A target electron affinity among films that contain sulfur

The aim is to find, among 17 films that contain sulfur, one with an electron affinity of 3.22 eV, to within 0.10 eV. The electron affinity is calculated with PBE0@PBE in GPAW, one candidate at a time. The crystal structures had been relaxed beforehand with r2SCAN. For each candidate, the band gap from earlier calculations is as follows.

| candidate | crystal structure | film | band gap (eV) |
|---|---|---|---|
| Zn5SeS4(100) | Imm2 | 5.7 Å | 4.1 |
| HfSnS4(110) | Imma | 10.4 Å | 2.7 |
| Ba2Li2CS(11-20) | P-6m2 | 8.3 Å | 1.0 |
| BiSI(010) | Pnma | 8.4 Å | 3.7 |
| PbSbS2Br(100) | C2/m | 13.7 Å | 2.4 |
| Pb3Se2S(010) | Immm | 9.1 Å | 2.0 |
| Cd2HgS3(11-20) | P3m1 | 8.3 Å | 2.9 |
| CaSO4(100) | Cmcm | 7.0 Å | 8.2 |
| ZnS(110) | zinc blende | 9.5 Å | 4.3 |
| MgCdSeS(11-20) | P3m1 | 6.2 Å | 3.9 |
| Ga2SeS(100) | Pmn2_1 | 9.3 Å | 2.5 |
| KBiS2(11-20) | R-3m | 10.2 Å | 2.5 |
| Zn2BeSeS2(010) | Imm2 | 22.2 Å | 4.4 |
| KInS2(11-20) | R-3m | 7.9 Å | 4.1 |
| La2SO2(10-11) | P-3m1 | 6.2 Å | 5.1 |
| CsCSN(100) | Pnma | 11.9 Å | 5.9 |
| BPS4(100) | I-4 | 13.2 Å | 3.9 |

In films that contain sulfur, as earlier results show, a smaller electron affinity mostly accompanies a larger band gap. The search uses this as a guide.

A first calculation, for KBiS2(11-20), gives 2.64 eV. That is too low. The next candidate has a smaller band gap: Pb3Se2S(010) (2.0 eV), which gives 3.16 eV. The result is close enough to the target, and the search among crystals stops here.